We have 10 crystals that contain zinc and want one with a longitudinal speed of sound of 6.38 km/s, give or take 0.08 km/s. The longitudinal speed of sound is calculated with PET-MAD-S 1.6+D3(BJ), using UPET 0.3.1, for one crystal at a time. Here are the candidates together with their known mean atomic mass.

| candidate | structure | mean atomic mass (u) |
|---|---|---|
| ZnAlPS | R3m | 38.85 |
| ZnInAsSe | R3m | 83.52 |
| ZnS | R3m | 48.72 |
| Zn2Cd3Te5 | R3m | 110.60 |
| ZnSe | R3m | 72.18 |
| Zn2SeS | P-4m2 | 60.45 |
| Zn2Cd4TeS5 | C2 | 72.36 |
| ZnTe | R3m | 96.49 |
| Zn3Be2SeS4 | R3m | 42.14 |
| BaSr7Zn4S12 | Pm | 58.20 |

For crystals that contain zinc, earlier results give a useful rule: the mean atomic mass and the longitudinal speed of sound mostly move in opposite directions, so a higher mean atomic mass points to a lower longitudinal speed of sound. We let this guide the search.

The search starts at Zn2Cd3Te5, and the longitudinal speed of sound we obtain is 3.35 km/s. The result is below the target, so the next candidate should have a lower mean atomic mass. We take ZnAlPS, whose mean atomic mass is 38.85 u, and get 6.42 km/s. This crystal is the one we were looking for, since its result lies within the tolerance of the target.